Here we search among 13 crystals of four elements for one with a band gap of 3.66 eV, within 0.20 eV. Each candidate is calculated in turn with HSE06@PBE in GPAW. The crystal structures had been relaxed with PBEsol before these calculations.

For every candidate we already know the mean atomic mass, given in the following table.

| candidate | structure | mean atomic mass (u) |
|---|---|---|
| AlGa2InSb4 | Pmm2 | 96 |
| Al10Sb5As4P | P1 | 60 |
| CaSnB2O6 | R-3 | 28 |
| CdHgPBr | Pmm2 | 106 |
| TaPb2BiO6 | C2/m | 90 |
| LuZnAgP2 | P3m1 | 82 |
| Sr2NbAlO6 | P4/mmm | 39 |
| MgZnSi2As4 | I-4 | 56 |
| KNaSeO4 | P-3m1 | 29 |
| Y6AlGaN8 | P3m1 | 46 |
| Al3Ga2BN6 | P31m | 26 |
| NaZnHF2 | Pmmm | 25 |
| CaZr2PbO6 | Pmm2 | 53 |

To choose the next candidate, we rely on a trend seen in earlier results for crystals of four elements: a higher mean atomic mass mostly comes with a smaller band gap. We start with Al10Sb5As4P, which gives 1.64 eV. The value is too low. CaSnB2O6 has a lower mean atomic mass, namely 28 u, so it comes next, giving 5.80 eV. The straight line through the last two results meets the target at a mean atomic mass of about 44 u, so Y6AlGaN8, with 46 u, comes next. It gives 2.14 eV. A linear estimate from the last two results places the target near a mean atomic mass of 39 u. The closest remaining candidate is Sr2NbAlO6, at 39 u, which gives 2.54 eV. Since this falls short, the next candidate should have a lower mean atomic mass. We take KNaSeO4, with 29 u, and get 5.64 eV. No untried candidate has a mean atomic mass between 29 u and 39 u, which is where the results so far and the search rule place the wanted crystal. The search therefore closes here, after five runs, with Sr2NbAlO6's 2.54 eV as the closest result.